For AlIr (CsCl type), the share of Ir replaced by Rh is sought at which the Grüneisen parameter amounts to 1.973, with a tolerance of 0.005. Calculations with PBEsol in Quantum ESPRESSO serve to find it. The settings open to calculation are restricted to 0, 25, 50, 75 and 100 %.

The starting point is 0 %, for which 2.062 is found. A value that is too high was obtained in the first run, which used the end point of the range of settings. The remaining settings all lie on one side of it, and 50 % is taken next. It gives 2.007.

A linear estimate from the last two runs places the target at about 81 %. The run is therefore made at 75 %, the nearest available setting, and yields 1.974. This is within the tolerance, and the search ends.